Among 11 crystals that contain silicon, we looked for one with a minimum direct gap of 1.92 eV, within 0.10 eV. The minimum direct gap was calculated with PBEsol in Quantum ESPRESSO, candidate by candidate. The crystal structures had been relaxed with PBE before these calculations.

The mean atomic mass did not need calculating. It was known for all candidates, as follows.

| candidate | structure | mean atomic mass (u) |
|---|---|---|
| LaNbSi2O8 | I-4m2 | 34.66 |
| HfSiO4 | Cmmm | 45.10 |
| Si3Ge3N8 | Pm | 29.59 |
| SiSnC2 | P3m1 | 42.70 |
| SiGe3SnPbN8 | Pm | 48.85 |
| SiGe | Pm | 50.36 |
| Si4Sn | Cm | 46.21 |
| Si2GeN4 | I-42d | 26.40 |
| NaSi | I4_1/acd | 25.54 |
| Si2SnC3 | P3m1 | 35.15 |
| Si5GeN8 | R-3m | 23.22 |

Among crystals that contain silicon, a higher mean atomic mass had mostly gone with a smaller minimum direct gap in earlier results. We used this to choose. First came HfSiO4. Its minimum direct gap was 1.78 eV. That was too low. So a crystal with a lower mean atomic mass came next: SiSnC2, with 42.70 u. It gave 1.89 eV. That was within the tolerance, so this crystal was the one sought. No more crystals were tried.